Which of 10 crystals that contain antimony has a volume per atom of 31.708 Å³, within 0.400 Å³? The volume per atom is calculated for one candidate at a time with r2SCAN+D3(BJ) in VASP.

For every candidate, the mean atomic mass is already known. It is listed in the table below.

| candidate | structure | mean atomic mass (u) |
|---|---|---|
| Al6SbAs5 | P3m1 | 55 |
| AlGa2InSb4 | R3m | 96 |
| AlB2Sb3 | P-3m1 | 69 |
| Ba2AuSbS4 | Pmmm | 90 |
| SbAsTe2Se | R3m | 106 |
| CuSbP2Se6 | C2 | 72 |
| Bi3SbSe4S2 | Cm | 113 |
| Sb4Te3Se3 | Cm | 111 |
| AlB3SbN3 | Pmm2 | 28 |
| BiSbTe2Se | P2/m | 133 |

Among crystals that contain antimony, a higher mean atomic mass mostly goes with a larger volume per atom, as earlier results show. We use this to choose among the candidates.

The first candidate is Ba2AuSbS4. Its volume per atom comes out as 28.237 Å³. To raise the result, we choose a higher mean atomic mass. The candidate Sb4Te3Se3 (111 u) gives 29.947 Å³. Linear estimate from the last two results: mean atomic mass about 133 u. The nearest remaining candidate, BiSbTe2Se at 133 u, gives 31.926 Å³. This matches the target of 31.708 Å³ within the tolerance, so this crystal is the one we are looking for.